### On the biaxial strain in the (11-20) plane required for a chosen band gap in Sr6Li2SbAsO12 (R-3)

We determine the biaxial strain in the (11-20) plane at which the band gap of Sr6Li2SbAsO12 (R-3) reaches 3.224 eV to within 0.010 eV, using RPBE+D3 calculations in VASP. The geometries used here were obtained from earlier relaxations with r2SCAN. The search is restricted to the discrete settings -1.6, -0.8, 0, +0.8 and +1.6 %.

An initial run at 0 % yields 3.371 eV. The value so far is above the target. To establish the direction of change, a second run is made at +0.8 %, returning 3.299 eV. A linear estimate from the two latest runs gives approximately +1.63 %. Running at the nearest available setting, +1.6 %, yields 3.228 eV. The target is reproduced within the tolerance, and the search terminates at this point.

The table below collects every run reported here, in the sequence in which it was performed.

| strain (%) | band gap (eV) |
|---|---|
| 0 | 3.371 |
| 0.8 | 3.299 |
| 1.6 | 3.228 |